Biaxial strain in the (001) plane needed for the target minimum direct gap of AlGaO3 (Cm)

The task is to find the biaxial strain in the (001) plane giving AlGaO3 (Cm) a minimum direct gap of 4.94 eV, to within 0.01 eV. Runs are done with HSE06@PBE in GPAW. All calculations use structures relaxed with PBE. Runs are possible only at -0.5, 0, +0.5 and +1 %.

We start at +1 % and obtain 4.71 eV. Since the first run, at an extreme setting, came out too low, settings on only one side are left. Next: 0 %, giving 4.87 eV. A linear estimate from the last two runs puts the target near −0.44 %. We run at −0.5 %, the closest available setting, and get 4.94 eV. This is within tolerance of the target, so the search ends.